To find which of 11 crystals that contain silicon has a volume per atom of 26.89 Å³ within 0.50 Å³, I calculated the volume per atom for one candidate at a time with PET-MAD-S 1.6 in UPET 0.3.1.

Here are the candidates with their mean atomic mass, which is known beforehand.

```
candidate	structure	mean atomic mass (u)
CdSiBi2	P3m1	139.6
Zr3V2Ru3Si	P-6	78.5
Si3C	R3m	24.1
Ti3SiSe8	C2/m	67.0
ScAuSi	P-6m2	90.0
TiSiGe	P2_1/c	49.5
LaRh3Si2	P6/mmm	84.0
Zr3TaSi3Ge	Pm	76.4
Si9Ge2C	P3m1	34.2
Cu2HgSiTe3Se	Cc	102.2
CoNi3Si2Ge2	Pm	54.6
```

For crystals that contain silicon, previous results suggest that the mean atomic mass and the volume per atom tend to rise together. So a candidate with a higher mean atomic mass is likely to have a larger volume per atom as well. I started with CdSiBi2, which gives 34.59 Å³. The result is above the target, so I moved to a crystal with a lower mean atomic mass, namely Cu2HgSiTe3Se (102.2 u). That gives 27.00 Å³. So this crystal is the one, found after two runs.